The task is to find the share of N replaced by P that puts the mean nearest-neighbour distance of KNaPbN2 (P-4m2) at 2.59 Å, with a tolerance of 0.01 Å. We calculate with PET-MAD-S 1.6, using UPET. The available settings are 0, 25, 50, 75 and 100 %. There are no runs at any other setting.

The first calculation, at 100 %, yields 2.86 Å. Too high at an extreme setting means the search can only move one way. The next run uses 50 % and returns 2.56 Å.

The target is bracketed by 50 % and 100 %. The run at 75 %, between them, gives 2.59 Å. That meets the target of 2.59 Å within the tolerance, which ends the search.